Which of the 9 crystals of space group Imm2 reaches a maximum zone-centre phonon frequency without LO shift of 737.80 cm⁻¹, within 20.00 cm⁻¹? We answer this by calculating candidates one at a time with PBEsol in the unnamed plane-wave code. Previous calculations supply the bulk modulus of each candidate. They are summarised in the following table.

```
candidate   bulk modulus (GPa)
HfAu7Pt                    176
WMo3C4                     382
Hg3TeSeS                    50
ZrTiVN3                    283
Sr2Ca2As2O                  53
In2AuSb3                    47
In5Sb3As2                   47
Mg2ZnCd2S5                  63
TiTaVC3                    308
```

For crystals of space group Imm2, previous results suggest that the bulk modulus and the maximum zone-centre phonon frequency without LO shift tend to rise together: a higher bulk modulus mostly means a higher maximum zone-centre phonon frequency without LO shift. The search makes use of this.

Our first calculation was for In2AuSb3. Its maximum zone-centre phonon frequency without LO shift is 172.39 cm⁻¹. Since the value is too low, we picked WMo3C4, which has a higher bulk modulus of 382 GPa. The result is 739.38 cm⁻¹. The result lies close enough to 737.80 cm⁻¹, which makes this crystal the one we wanted. The search ended after two runs.